# Selection by density among crystals of space group I4/mmm

Calculations with LDA in SIESTA are used to identify, among 11 crystals of space group I4/mmm, a crystal with a density of 9.3 g/cm³, within 0.3 g/cm³. Candidates are taken one at a time. Known values of the mean atomic mass for all candidates are given in the table.

| candidate | mean atomic mass (u) |
|---|---|
| SrLi2Nb2O7 | 33.3 |
| SrAg2Si2 | 71.9 |
| SrAu2Si2 | 107.5 |
| BaMnPb2 | 151.7 |
| NiAuSn | 124.8 |
| SrCu2Si2 | 54.2 |
| Al2Pt | 83.0 |
| Sr2CrO4 | 41.6 |
| MgZn2O3 | 33.8 |
| Cu2Pt | 107.4 |
| MoSi2 | 50.7 |

The choice was guided by a trend found in earlier results for crystals of space group I4/mmm: where the mean atomic mass is higher, the density is mostly higher as well.

For the first candidate, SrLi2Nb2O7, the density comes out as 4.9 g/cm³. To raise the result, a candidate with a higher mean atomic mass is selected: SrAg2Si2 (71.9 u), giving 6.2 g/cm³. The result lies below the target, so SrAu2Si2, whose mean atomic mass is higher at 107.5 u, is calculated next. It yields 9.4 g/cm³. SrAu2Si2 yields 9.4 g/cm³, which satisfies the target of 9.3 g/cm³, and the search ends after three runs.